Target: a lattice parameter c of 7.7650 Å for SrCaTi2O6 (I-42m), within 0.0030 Å. The setting varied is pressure, and each run is carried out with PET-MAD-S 1.6+D3(BJ) in UPET. The permitted settings are fixed at 0, 2, 4 and 6 GPa, and no other values can be requested.

The search begins with a run at 0 GPa. The result is 7.8052 Å.
At this point the result is too high. It is known that pressure usually shortens the lattice parameters, so the search moves to 2 GPa, obtaining 7.7835 Å.
A straight line through the last two runs reaches the target at about 3.7 GPa. The nearest available setting is 4 GPa, which gives 7.7629 Å.
This meets the target of 7.7650 Å within the tolerance, which concludes the search.